Question: which of 15 crystals of three elements reaches a Young's modulus of 37.6 GPa, within 6.0 GPa? Candidates are taken one by one and calculated with r2SCAN+D4 in VASP.

For each candidate, the mean nearest-neighbour distance is already available from earlier work. The table lists them.

| candidate | mean nearest-neighbour distance (Å) |
|---|---|
| MgHgTe2 (P3m1) | 2.802 |
| Cd2SeS (P4/mmm) | 2.780 |
| Ga2AsN (P-4m2) | 2.132 |
| K2IBr (P4/mmm) | 3.538 |
| CsKSe (half-Heusler) | 3.509 |
| In2AsP (R-3m) | 2.765 |
| CsKTe (half-Heusler) | 3.728 |
| K4SeS (R-3m) | 3.221 |
| KCdSb (P4/nmm) | 3.167 |
| CdH2O2 (P-3m1) | 1.237 |
| CsCdSb (P4/nmm) | 3.252 |
| GaAlSb2 (P3m1) | 2.654 |
| InB3N4 (P-43m) | 1.707 |
| K4ICl3 (Pm-3m) | 3.262 |
| GaAlAs2 (P3m1) | 2.445 |

For crystals of three elements, earlier results suggest that mean nearest-neighbour distance and Young's modulus move in opposite directions: a larger mean nearest-neighbour distance usually means a lower Young's modulus. This is how the candidates are chosen.

We start with Ga2AsN. Its Young's modulus comes out as 161.6 GPa. Since the value lies above the target, we take KCdSb, whose mean nearest-neighbour distance is larger at 3.167 Å. Its result is 35.7 GPa. So this crystal meets the target 37.6 GPa, and no further candidates need to be checked.